At which pressure does the lattice parameter c of Sr2HfTiO6 (P4/mmm) reach 3.999 Å, within 0.004 Å? This is determined by calculations with PBEsol in VASP. No settings other than 0, 3, 6, 9 and 12 GPa were considered in the calculations.

First, a run at 0 GPa is performed, giving 4.019 Å. The next run used 3 GPa, which gave 3.997 Å. This setting was chosen on the side indicated by physics, since pressure usually shortens the lattice parameters and the preceding value was too high. This value lies within the tolerance, so the search was concluded after two runs. By interpolation between the runs, a value of exactly 3.999 Å corresponds to about 2.73 GPa.